To identify a crystal with an effective electron mass of 1.01 mₑ (tolerance 0.02 mₑ) among 16 crystals that contain aluminium, candidates were calculated sequentially with r2SCAN in the unnamed code. Values of minimum direct gap for each candidate, from earlier calculations, are listed below.

| candidate | structure | minimum direct gap (eV) |
|---|---|---|
| ScAlGa2O6 | R3 | 4.882 |
| Al2GaB3As6 | P3m1 | 0.429 |
| Mg2AlCuSe4 | I-42m | 1.937 |
| Al2InB2N5 | R3m | 1.363 |
| Sc4AlGaAs6 | P3m1 | 1.248 |
| Al5Ga3As4P4 | Cm | 0.713 |
| Sc3AlN4 | Pm | 2.023 |
| ScAl3Ga2N6 | P3m1 | 3.505 |
| AlGa2As2P | Pm | 1.666 |
| AlB2SbP2 | P3m1 | 0.791 |
| AlIn4BN6 | P3m1 | 0.384 |
| LiAlCd2Se4 | I-42m | 2.208 |
| AlGaIn2N4 | Cm | 1.111 |
| AlIn4P5 | R3m | 1.377 |
| AlGa4As5 | R3m | 1.128 |
| CaZrAl2O6 | P4/mmm | 2.854 |

Earlier results for crystals that contain aluminium show that those with a larger minimum direct gap mostly have a larger effective electron mass. This guides the choice of candidates.

The search starts with AlGa4As5, which gives 0.07 mₑ.

The result falls short of the target. The next candidate has a larger minimum direct gap: ScAl3Ga2N6 (3.505 eV), which gives 1.02 mₑ.

With this result the target of 1.01 mₑ is met. This is the crystal sought.